The biaxial strain in the (001) plane that gives Mg3ZnO4 (Pm-3m) a chosen volume per atom

At which biaxial strain in the (001) plane does the volume per atom of Mg3ZnO4 (Pm-3m) come to 9.496 Å³, within 0.020 Å³? Calculations with rigid-ion Morse in LAMMPS answer this. Only the settings -1.6, -0.8, 0, +0.8 and +1.6 % are available for this search.

The first run, at 0 %, gives 9.409 Å³. The value so far is too low. Since stretching a crystal usually gives it more volume, the search moves to +1.6 %, which gives 9.606 Å³. A straight line through the two latest results meets the target near +0.71 %. The closest available setting is +0.8 %, which gives 9.507 Å³. This result is close enough to 9.496 Å³, and the search ends after three runs.